The task is to find the strain along the line at right angles to a shortest lattice vector under uniaxial stress at which TiCoBr2O2 (single layer) has a mean nearest-neighbour distance of 2.1414 Å, within 0.0010 Å. The calculations are carried out with PBEsol in GPAW 26.7.0. The set of available settings is limited to -2, -1, 0, +1 and +2 %.

The first run, at 0 %, gives 2.1295 Å. At this stage the value is too low. We know that stretching a crystal usually moves its atoms apart, so we move to +1 % and obtain 2.1350 Å. A straight line through the last two runs reaches the target at about +2.2 %. The nearest available setting is +2 %, which gives 2.1409 Å. The target of 2.1414 Å is met within the tolerance, and the search ends here.